The question is what biaxial strain in the (001) plane brings the density of Si3Ge (Pm) to 3.35 g/cm³, give or take 0.01 g/cm³. It is settled by Tersoff calculations in LAMMPS 22 Jul 2025. Calculations are limited to -4.5, -3, -1.5 and 0 %.

The first run, at −1.5 %, gives 3.23 g/cm³. −4.5 % is tried next because the value so far is too low and stretching a crystal usually lowers its density. The result is 3.37 g/cm³. The target lies between the results at −4.5 % and −1.5 %, so the next run is at −3 %. It gives 3.30 g/cm³. No available setting reaches 3.35 g/cm³ within the tolerance. The target sits between the neighbouring settings −4.5 % and −3 %, and a straight line between their results meets it at about −4.1 %. The nearer of the two is −4.5 %, which gives 3.37 g/cm³.